A search was made for the biaxial strain in the (001) plane at which the minimum direct gap of AlB2N3 (Cm) equals 3.32 eV to within 0.04 eV, using LDA as implemented in SIESTA 5.4.2. Calculations are available only at -2.4, -1.2, 0, +1.2 and +2.4 %, so the search is confined to these settings.

A first run at -1.2 % produces 3.55 eV. To learn how the value responds, a second run at -2.4 % follows the first, too high, result. It gives 3.79 eV. Drawing a straight line through the last two points suggests a setting of about -0.1 %. The calculation at 0 %, the nearest possible value, gives 3.30 eV. That result falls within the tolerance, which brought the search to an end.

The following table gathers all of the runs described above, arranged in the order in which they were made.

| strain (%) | minimum direct gap (eV) |
|---|---|
| -1.2 | 3.55 |
| -2.4 | 3.79 |
| 0 | 3.30 |